The task is to find, among 10 crystals of three elements, one with a band gap of 4.057 eV, to within 0.200 eV. Each candidate is calculated separately with HSE06+D3(BJ)-ATM in the unnamed code. All structures were first relaxed with PBEsol. Only then were the listed properties calculated, with a different method.

Each candidate's mean atomic mass is known from the start and appears in the following table.

| candidate | structure | mean atomic mass (u) |
|---|---|---|
| InAlN2 | R3m | 42.5 |
| GeSnO4 | Cmmm | 42.6 |
| ZrSiO4 | I4_1/amd | 30.6 |
| Ge2SiN4 | Cc | 32.8 |
| Ga3InO6 | R3 | 42.0 |
| In3Cu5O4 | Cm | 60.5 |
| MgSiN2 | P3m1 | 20.1 |
| LaScO3 | Pnma | 46.4 |
| Mg2Zn3S5 | R3m | 40.5 |
| Y2InN3 | P-3m1 | 55.8 |

Within crystals of three elements, the band gap has mostly been smaller where the mean atomic mass is higher, according to earlier results. This rule, limited to crystals of three elements, steers the choice of candidates.

For InAlN2, the first candidate, the calculated band gap is 1.944 eV.

Since the result lies below the target, we turn to a crystal with a lower mean atomic mass. This is ZrSiO4, at 30.6 u, and it gives 6.521 eV.

A straight line through the last two results puts the target at a mean atomic mass of about 37.0 u. Of the candidates left, Mg2Zn3S5 comes nearest (40.5 u), and it gives 3.622 eV.

Because this is too low, we try Ge2SiN4, which has a lower mean atomic mass (32.8 u), and obtain 4.129 eV.

This crystal meets the target of 4.057 eV, and the search stops after four runs.